Sought: the biaxial strain in the (001) plane that brings the static permittivity of Al2GaN3 (Immm) to 26.6, within 0.6. Each run uses PBE in VASP. Runs are restricted to -2, -1, 0, +1 and +2 %, and the search is confined to these settings.

Starting at 0 %, the result is 28.5. The value is too high. One run gives no direction, so the next run is at −2 %, giving 24.7.

Drawing a straight line through the last two results puts the target near −1.0 %. The run at −1 %, the nearest setting, gives 26.3. This is within the tolerance. The search is complete after three runs.